# Tuning the mean nearest-neighbour distance of Na3As (Fm-3m) by strain along [110] under uniaxial stress

For Na3As (Fm-3m), the mean nearest-neighbour distance should reach 3.0566 Å, give or take 0.0007 Å. The setting varied is the strain along [110] under uniaxial stress, and each run uses PBEsol in GPAW 26.7.0. Runs are available only at the following settings: -1.5, -1, -0.5 and 0 %.

At 0 %, the starting point, the result is 3.0709 Å. At this point the value is too high. We know that stretching a crystal usually moves its atoms apart. Following that, the next choice is -0.5 %, and the result is 3.0659 Å.

The last two runs, joined by a straight line, give an estimate of about -1.43 %. The next run therefore goes to -1.5 %, the nearest available setting, giving 3.0564 Å. This is close enough to 3.0566 Å, so no further runs are needed.